Which of 9 crystals of space group I4/mcm has an effective electron mass of 0.323 mₑ, within 0.040 mₑ? We answer this by calculating the effective electron mass of one candidate after another with GLLB-SC in GPAW 26.7.0. Structural relaxation had been carried out with PBE before the present calculations. The band gap of each candidate is known from earlier calculations and is listed below.

```
candidate  band gap (eV)
PbZrO3               4.2
BaZrO3               6.1
Ba3TiO5              5.4
InTlTe2              1.2
SrZrO3               6.7
SrTiO3               3.9
AlTlH4               1.3
KInTe2               1.9
AgAuF4               2.4
```

Among crystals of space group I4/mcm, a larger band gap mostly goes with a larger effective electron mass, according to earlier results. The search uses this trend. The first candidate is InTlTe2, with a calculated effective electron mass of 0.194 mₑ. The value is too low. We therefore turn to AlTlH4, whose band gap is larger at 1.3 eV, and obtain 0.305 mₑ. This crystal meets the target, and no further candidates are examined.